I search for the strain along [100] under uniaxial stress that gives In3Ag2Au (Amm2) a transverse strain of −0.493 %, within 0.100 %. The runs use LDA in VASP. The available runs cover -2, -1, +1 and +2 %, with nothing in between.

The first result, at −2 %, is 1.107 %. So far the value comes out too high. I choose +1 % next because a crystal that is stretched in one direction usually shrinks across it, and it gives −0.469 %. It falls within the tolerance, which ends the search after two runs.